Which of the crystals that contain tin has the wanted density

Problem: which of 13 crystals that contain tin has a density of 7.0 g/cm³, within 0.1 g/cm³? I calculate the density with r2SCAN+D3(BJ) in VASP, one candidate at a time. Below is the mean atomic mass of every candidate, known before the search.

| candidate | structure | mean atomic mass (u) |
|---|---|---|
| VSnSe2S2 | Pm | 65 |
| SnSb7 | R3m | 121 |
| ErAuSn | half-Heusler | 161 |
| ZrSnS4 | Cm | 56 |
| Si4GeSn3 | P3m1 | 68 |
| SiSnC2 | P6_3mc | 43 |
| HfSn2Se4S2 | Cm | 88 |
| Si2Sn | P6/mmm | 58 |
| GeSnBi4Se8 | Cm | 119 |
| ZrSn3Te8 | Cm | 122 |
| SnSe2 | R-3m | 92 |
| TiSnTe2Se2 | Pm | 97 |
| SnSeS | C2/m | 77 |

Earlier results for crystals that contain tin show that those with a higher mean atomic mass mostly have a higher density. I use this to choose the next candidate.

The first candidate is SnSeS. Its density is 5.2 g/cm³. Too low. I move to a higher mean atomic mass and choose GeSnBi4Se8 (119 u), which gives 7.0 g/cm³. This crystal is the answer, and I need no further candidates.